Strain along [001] under uniaxial stress required for a given density of ZrH2 (I4/mmm)

The aim is to find the strain along [001] under uniaxial stress at which the density of ZrH2 (I4/mmm) reaches 5.84 g/cm³, within 0.01 g/cm³. This is determined by calculations with PBEsol in the unnamed code. Calculations are available only at -3.6, -2.4, -1.2 and 0 %.

The first setting tested was 0 %, giving 5.78 g/cm³.

Because stretching a crystal usually lowers its density, a result that is too low indicates on which side the next setting lies. -2.4 % was therefore run, giving 5.84 g/cm³.

The target of 5.84 g/cm³ is thereby met within the tolerance, and the search was stopped.